Screening crystals that contain aluminium for a target effective hole mass

The question is which of 9 crystals that contain aluminium reaches an effective hole mass of 0.17 mₑ within 0.01 mₑ. Calculations with SCAN in VASP 6.6.1 address one candidate at a time. Structures: relaxed with HSE06 prior to these calculations.

Minimum direct gap from earlier calculations, by candidate:

<table>
<tr><th>candidate</th><th>structure</th><th>minimum direct gap (eV)</th></tr>
<tr><td>Lu2ScAlO6</td><td>C2/m</td><td>4.416</td></tr>
<tr><td>BaZrAl2O6</td><td>R32</td><td>3.614</td></tr>
<tr><td>BaHfAl2O6</td><td>R32</td><td>3.636</td></tr>
<tr><td>BaTiAl2O6</td><td>R32</td><td>2.071</td></tr>
<tr><td>Y2ScAlO6</td><td>C2/m</td><td>4.848</td></tr>
<tr><td>ScAlIn2O6</td><td>C2/m</td><td>2.174</td></tr>
<tr><td>ScAlGa2O6</td><td>C2/m</td><td>2.408</td></tr>
<tr><td>La2ScAlO6</td><td>C2/m</td><td>4.622</td></tr>
<tr><td>Al3Ga3Sb2As3P</td><td>Cm</td><td>1.314</td></tr>
</table>

The choice relies on earlier results for crystals that contain aluminium: where the minimum direct gap is larger, the effective hole mass is mostly larger. The search begins with La2ScAlO6, which gives 1.46 mₑ. Above target. Al3Ga3Sb2As3P, whose minimum direct gap is smaller at 1.314 eV, gives 0.17 mₑ. Al3Ga3Sb2As3P meets the target of 0.17 mₑ with 0.17 mₑ, after two runs.